For Zr3VRu3Si2 (P-62m), the question was at which thickness of a film with (10-10) faces its density of states near the Fermi level would equal 0.96 states/eV per atom, to within 0.01 states/eV per atom. Runs with r2SCAN in the unnamed code were made to answer it. Prior to these calculations, PBE had been used to relax the crystal structures. Runs were possible at 5.7, 11.5, 17.2 and 22.9 Å and at no intermediate or further settings.

The search began at 11.5 Å, which gave 0.78 states/eV per atom. The value was too low. Since one run alone did not show which way to go, a second run followed at 22.9 Å, giving 0.68 states/eV per atom.

Since the last step had led away from the target, the search turned to the other side, to 5.7 Å, which gave 0.96 states/eV per atom. That value was close enough to 0.96 states/eV per atom, and no further runs were made. In total the search took three runs.